**Searching crystals of space group Pmmn that contain nitrogen for a given density**

Among 11 crystals of space group Pmmn that contain nitrogen, I searched for a density of 6.559 g/cm³ within 0.200 g/cm³, running PET-OMAD-S in UPET 0.3.1 for one candidate at a time.

Candidates with their known mean atomic mass:

```
candidate  mean atomic mass (u)
Al2RuN3                   32.84
Hf2CN                     95.75
YScN2                     40.47
HfNbN2                    74.85
ZrTiN2                    41.78
Nb3CN2                    53.12
Ti2CN                     30.44
YInN2                     57.94
Nb2CN                     52.96
ScAlN2                    24.99
HfTiN2                    63.59
```

In crystals of space group Pmmn that contain nitrogen, the mean atomic mass and density have mostly moved together in earlier results: a higher mean atomic mass, a higher density. That is used to pick the next candidate.

Hf2CN first: 13.458 g/cm³. Since the value is too high, a lower mean atomic mass is needed. ZrTiN2, with 41.78 u, gives 6.552 g/cm³. That is close enough to 6.559 g/cm³ to be within the tolerance, so this crystal is the one sought.